We want a crystal with a mean nearest-neighbour distance of 2.373 Å, give or take 0.030 Å, from a set of 14 crystals that contain silicon. Each candidate gets its own PBE calculation in VASP.

The mean atomic mass of each candidate is known in advance and listed here.

```json
[
  {"candidate": "Si7Sn5", "structure": "P3m1", "mean atomic mass (u)": 65.8},
  {"candidate": "Pt8Si7Ge", "structure": "Cm", "mean atomic mass (u)": 114.4},
  {"candidate": "HfCo2Si4Ge", "structure": "Pm", "mean atomic mass (u)": 60.2},
  {"candidate": "SiSn2Pb5", "structure": "P3m1", "mean atomic mass (u)": 162.7},
  {"candidate": "Si6Ge4SnC", "structure": "Cm", "mean atomic mass (u)": 49.1},
  {"candidate": "Si2Ge2SN4O", "structure": "Cm", "mean atomic mass (u)": 30.6},
  {"candidate": "TaW3Si8", "structure": "C2/m", "mean atomic mass (u)": 79.8},
  {"candidate": "SiGe3O8", "structure": "Immm", "mean atomic mass (u)": 31.2},
  {"candidate": "Ni2Pd2SiGe3", "structure": "Pm", "mean atomic mass (u)": 72.0},
  {"candidate": "V2SiS2N2", "structure": "P-6m2", "mean atomic mass (u)": 31.7},
  {"candidate": "MoSi2C3", "structure": "P3m1", "mean atomic mass (u)": 31.4},
  {"candidate": "SmRuSi", "structure": "P4/nmm", "mean atomic mass (u)": 93.2},
  {"candidate": "Si11Ge", "structure": "P3m1", "mean atomic mass (u)": 31.8},
  {"candidate": "CoNi4Si10", "structure": "Immm", "mean atomic mass (u)": 38.3}
]
```

In earlier results for crystals that contain silicon, the mean nearest-neighbour distance was mostly larger where the mean atomic mass was higher. This helps decide which candidate to try.

First up is Si2Ge2SN4O, with a mean nearest-neighbour distance of 1.784 Å. The value falls short, so we pick SmRuSi, with a higher mean atomic mass of 93.2 u. Its result is 2.645 Å. Drawing a straight line through the last two results, the target should lie near a mean atomic mass of 73.4 u. The closest remaining candidate is Ni2Pd2SiGe3 (72.0 u), which gave 2.395 Å. That fits the target of 2.373 Å. The crystal is found after three runs.